This search seeks the biaxial strain in the (110) plane at which the volume per atom of ZnAl6Hg (P4/mmm) equals 16.88 Å³ within 0.04 Å³, computed with r2SCAN in VASP. The accessible settings are restricted to -2.4, -1.2, 0, +1.2 and +2.4 %.

At 0 %, the result is 16.68 Å³. Because stretching a crystal usually gives it more volume, a value that is too low points to +2.4 %. It gives 17.02 Å³.

Linear estimation puts the target at about +1.4 %. The nearest setting available is +1.2 %, giving 16.90 Å³. With this result within tolerance, the search for 16.88 Å³ ends.